Crystals that contain niobium: locating a crystal by its density

Calculations with PBE in VASP, done one candidate at a time, were used to find which of 13 crystals that contain niobium has a density of 11.334 g/cm³, within 0.200 g/cm³. The mean atomic mass of each candidate is already known:

| candidate | structure | mean atomic mass (u) |
|---|---|---|
| Lu3NbO7 | Cmmm | 66.3 |
| Ti3NbSi2Ge2 | Pmmm | 54.7 |
| Ta2NbWO8 | C2/m | 63.9 |
| Ti4NbN5 | C2/m | 35.4 |
| NbCu2 | P6_422 | 73.3 |
| Ba2NbPO6 | P4/mmm | 49.5 |
| NbSi | Cmmm | 60.5 |
| Hf2TaNbC2N2 | R3m | 85.4 |
| Ti2TaNbMo4 | P2/m | 94.2 |
| TaNb2C3 | C2/c | 67.1 |
| TaNb2B2 | P4/mbm | 77.7 |
| NbAg3O4 | C2/c | 60.1 |
| NbMoN | P3m1 | 67.6 |

The choice is guided by earlier results for crystals that contain niobium, where a higher mean atomic mass mostly came with a higher density.

The first run, for TaNb2C3, gives 9.908 g/cm³. That is below target. Next is TaNb2B2, with a higher mean atomic mass of 77.7 u. Result: 10.120 g/cm³. Below target, so the next candidate has a higher mean atomic mass: Hf2TaNbC2N2 at 85.4 u. It gives 12.275 g/cm³. Nothing found. Going by the data collected and the rule the search follows, the window for mean atomic mass is 77.7 u to 85.4 u, and no remaining candidate sits inside it. The nearest value came from Hf2TaNbC2N2: 12.275 g/cm³.